The aim is a volume per atom of 14.61 Å³ for GaIn3N4 (Pm), within 0.02 Å³, by changing the biaxial strain in the (001) plane. Each setting was calculated with CHGNet 0.3.0+D3(BJ), using the chgnet package. One thing to be aware of is that the setting cannot be varied freely. Runs are possible at -1.5, -0.75, 0, +0.75 and +1.5 % and at no other values.

I started at -0.75 %, which gives 14.43 Å³.

The current result is too low, and stretching a crystal usually gives it more volume. Putting those two together, the next setting to try was +0.75 %. It gave 14.60 Å³.

That is within the tolerance, so the search stops here.